At which pressure the lattice parameter c of MnCdO2 (R-3m) comes to 15.97 Å, within 0.02 Å, is settled here by calculations with SevenNet-l3i5 in SevenNet 0.13.0. Within this work, runs are possible at 0, 5, 10 and 15 GPa and at no other settings.

At 0 GPa, the first run yields 16.14 Å.

It is known that pressure usually shortens the lattice parameters. With the present value too high, the next run therefore uses 5 GPa, which yields 15.97 Å. This is within the tolerance, so the search ends here.